Sought: a crystal among 11 chlorine-doped crystals that contain nitrogen whose substitution energy is 2.073 eV, within 0.200 eV. The substitution energy is obtained with SevenNet-0 in SevenNet, for one candidate at a time.

Values of the distance to the site's neighbours from earlier calculations are given below for all candidates.

```
candidate	crystal structure	defect	mean distance to neighbours (Å)
NbN	WC type	Cl-doped, cell of 36 atoms	2.429
Zr6CN3	R3	Cl-doped, cell of 40 atoms	2.510
NbNO	P2_1/c	Cl-doped, cell of 24 atoms	2.411
ZrHf3C3N	R3m	Cl-doped, cell of 32 atoms	2.503
Si2N2O	Cmc2_1	Cl-doped, cell of 30 atoms	2.195
Hf3TiC2N2	P4mm	Cl-doped, cell of 32 atoms	2.472
ZrHf2NbN4	Cmmm	Cl-doped, cell of 32 atoms	2.495
Li5GaTeN2	P4/mmm	Cl-doped, cell of 36 atoms	2.880
Zr2CN	R-3m	Cl-doped, cell of 28 atoms	2.531
Ca6Pb2SeN	Fm-3m	Cl-doped, cell of 40 atoms	2.793
Ti4CN3	R-3m	Cl-doped, cell of 32 atoms	2.322
```

The choice was guided by earlier results for chlorine-doped crystals that contain nitrogen, in which the substitution energy is mostly lower where the distance to the site's neighbours is larger.

First, Cl-doped Si2N2O is calculated, giving a substitution energy of 3.804 eV.

Since the value is too high, a candidate with a larger distance to the site's neighbours is chosen. Cl-doped NbN (2.429 Å) gives 3.252 eV.

With the result too high, Cl-doped Zr2CN is taken next, as its distance to the site's neighbours of 2.531 Å is larger. It gives 2.007 eV.

The target of 2.073 eV is matched within the tolerance by this crystal, and the search was closed after three runs.